Searching among films with (11-20) faces for a chosen band gap

Here we search among 10 films with (11-20) faces for a crystal with a band gap of 0.89 eV, give or take 0.10 eV. Each candidate is calculated separately with PBE in SIESTA.

For each candidate we also know the mean nearest-neighbour distance from previous calculations. These values are collected in the following table.

```
candidate        crystal structure                    film  mean nearest-neighbour distance (Å)
MgZn4S5(11-20)                 R3m                   7.8 Å                                2.331
LiTaO3(11-20)                  R3c                  10.3 Å                                1.910
LaGa2(11-20)                P6/mmm                  10.7 Å                                2.810
SnGeSiC(11-20)                 R3m                   3.7 Å                                2.041
MoN(11-20)                 WC type                   8.5 Å                                2.129
ZnO(11-20)                wurtzite                   6.6 Å                                1.932
AuPd(11-20)                      –  8 Å, Au at the surface                                2.757
AlGaSbAs(11-20)               P3m1                   6.3 Å                                2.542
CaAlSi(11-20)                P-6m2                  16.8 Å                                2.704
AlCoNi(11-20)                 P3m1                   5.2 Å                                2.399
```

We can let earlier results guide the search. Among films with (11-20) faces, those with a larger mean nearest-neighbour distance have mostly shown a smaller band gap.

To get started, we calculate ZnO(11-20) and obtain 1.72 eV. Since the result is too high, the next candidate should have a larger mean nearest-neighbour distance. MoN(11-20), at 2.129 Å, gives 0.00 eV. A linear estimate from the last two results gives a mean nearest-neighbour distance of about 2.027 Å. The closest remaining candidate is SnGeSiC(11-20), at 2.041 Å. The result is 0.83 eV. So this is the crystal we were looking for, with a result close enough to 0.89 eV. The search took three runs.